The question here is at which biaxial strain in the (10-10) plane the minimum direct gap of WSi2 (P6_222) reaches 0.931 eV, within 0.006 eV. Calculations with SCAN in GPAW are used to answer it. The crystal structures had been relaxed with r2SCAN before these calculations were run. Only the settings 0, +0.75, +1.5 and +2.25 % can be used for the calculations.

The first run, at +2.25 %, gives 0.851 eV. The starting setting sat at the edge of what is available, and the value it produced is too low. That leaves only settings on one side. Running +1.5 % next gives 0.888 eV. A linear estimate from the last two runs puts the target at about +0.63 %. We run the nearest available setting, +0.75 %, and get 0.927 eV. That is within the accepted range of the target, so the search finishes here.